For YAl3O6 (R3), the strain along [0001] under uniaxial stress giving a minimum direct gap of 5.13 eV within 0.01 eV is located with WC calculations in FLEUR. Prior to these calculations, the structures had been relaxed with r2SCAN. The settings available for runs are limited to 0, +0.75, +1.5 and +2.25 %.

Starting at 0 %, the result is 5.03 eV. The opening run at the outermost setting gave too low a value. The search was accordingly continued on the only side left, with +1.5 %, for which 5.13 eV was obtained. The target of 5.13 eV is thus met within the tolerance, and the search is concluded after two runs.